Screening crystals of space group P4/mmm that contain silver for a specified Debye temperature

One candidate at a time, the Debye temperature of 11 crystals of space group P4/mmm that contain silver is calculated with PET-OMat-S in UPET until one comes to 173.5 K, within 7.0 K. The table lists the mean nearest-neighbour distance of every candidate, taken from earlier calculations.

| candidate | mean nearest-neighbour distance (Å) |
|---|---|
| TiAgPt2 | 2.81 |
| NiAgRu2 | 2.62 |
| BaGa4Ag3 | 2.82 |
| MnAl2Ag | 2.64 |
| Al3Cu2Ag | 2.64 |
| NiAg | 2.70 |
| In2AgSn | 3.15 |
| NiCu2Ag | 2.63 |
| NiAgIr2 | 2.69 |
| Co2AgIr | 2.66 |
| Ag2PtIr | 2.74 |

The choice follows a trend seen in earlier results for crystals of space group P4/mmm that contain silver: where the mean nearest-neighbour distance is larger, the Debye temperature is mostly lower. Run 1 is Ag2PtIr. Its Debye temperature is 216.8 K. Since the value is above the target, a candidate with a larger mean nearest-neighbour distance follows: BaGa4Ag3, at 2.82 Å. Result: 172.9 K. This is the crystal sought, and the search ends.